This page tracks a search through 11 films that contain iodine for an ionisation energy of 5.59 eV within 0.09 eV, with each candidate calculated separately in CP2K at the PBE level. For each candidate, the band gap is known from earlier work, and the table below summarises it.

```
candidate        crystal structure                    film  band gap (eV)
Sr2ICl3(010)                     –  13 Å, I at the surface          3.730
Y3C2I(11-20)                 P-3m1                   7.5 Å          0.531
Cs2PdI2F4(100)                C2/m                   4.4 Å          0.773
MgHf2IN3(110)               P4/mmm                   4.5 Å          1.113
LaI3(10-11)                 P6_3/m                   8.0 Å          2.526
SrI2(001)                     Pnma                  12.8 Å          3.291
CsI(110)                 CsCl type                   6.6 Å          3.443
NaCaLaI6(11-20)               P312                   7.9 Å          2.893
Cs2PtI2Br4(110)                  –   8 Å, I at the surface          0.890
CaICl(111)                       –   8 Å, I at the surface          4.245
Zn2As3I(001)                  C2/c                   3.9 Å          1.081
```

Among films that contain iodine, a larger band gap has mostly gone together with a higher ionisation energy in earlier results. We use this to choose the next candidate. Starting with Cs2PdI2F4(100), the ionisation energy is 5.29 eV. Below target. The next choice is Zn2As3I(001), with a larger band gap of 1.081 eV. Its result is 4.97 eV. The result for Zn2As3I(001) moved away from the target, against the rule of thumb, so the band gap is clearly not all that counts. The search continues. Because the result is too low, we choose LaI3(10-11) next, whose band gap of 2.526 eV is larger. Its value is 5.59 eV. The calculation for LaI3(10-11) gives 5.59 eV, which meets the target of 5.59 eV. In total, three runs were needed.